# Search over biaxial strain in the (001) plane for a target volume per atom of Si5Ge2C3 (I-4m2)

Runs with PBEsol in VASP 6.6.1 were carried out on Si5Ge2C3 (I-4m2) to find the biaxial strain in the (001) plane that gives a volume per atom of 14.012 Å³, within 0.040 Å³. The runs are limited to -3, -1.5, 0, +1.5 and +3 %, and no other settings can be calculated.

A first run was made at 0 %, giving 13.779 Å³. Because stretching a crystal usually gives it more volume, a value that is too low indicates on which side the next setting should lie. The run is therefore made with +1.5 %. It gives 13.985 Å³. As the target is reached within the tolerance, the search is stopped. Two runs were made in all.